The task is to find the pressure at which SrCaTiSnO6 (Pmmm) has a mean nearest-neighbour distance of 2.098 Å, within 0.002 Å, using PBEsol calculations in VASP. Runs are possible at 0, 2.5, 5, 7.5 and 10 GPa, and at no other settings.

To begin with, a calculation at 0 GPa yields 2.117 Å.

It is well established that pressure usually brings the atoms closer together. Given that the current value is too high, 2.5 GPa is the natural next choice, and it yields 2.107 Å.

A linear estimate puts the target at about 4.8 GPa. With 5 GPa as the closest available setting, the calculation returns 2.098 Å.

Done: 5 GPa gives 2.098 Å, which meets the target after three runs.